### Dependence of the uniaxial stress of C (R-3m) on strain along [11-20] under uniaxial stress

For C (R-3m), the strain along [11-20] under uniaxial stress is sought that gives a uniaxial stress of -10.4 GPa to within 1.0 GPa. Each setting is evaluated with rVV10 in the unnamed code. Because the runs were restricted to -1, -0.5, +0.5 and +1 %, intermediate settings are not considered here.

The first run, at -0.5 %, gives -5.0 GPa.

As the result is too high and more stretching needs more tensile stress, the search moves to -1 %. That run gives -10.2 GPa.

With this value inside the tolerance, no further runs are needed.